### KTiTeO (Pmm2): setting the mean nearest-neighbour distance by means of the biaxial strain in the (010) plane

A search was made for the biaxial strain in the (010) plane at which the mean nearest-neighbour distance of KTiTeO (Pmm2) equals 2.3536 Å to within 0.0009 Å, using PBE as implemented in CP2K 2026.2. Calculations are available only at -2, -1, 0, +1 and +2 %, so the search is confined to these settings.

A first run at -1 % produces 2.3515 Å. Because stretching a crystal usually moves its atoms apart, a result that is too low points to the side of the range where 0 % lies, and the run at that setting gave 2.3559 Å. The search thus closes without a match. The results at -1 % and 0 % lie on either side of the target of 2.3536 Å, with -1 % the nearer at 2.3515 Å, but neither is within the tolerance. Joining the two results by a straight line puts the target at approximately -0.5 %.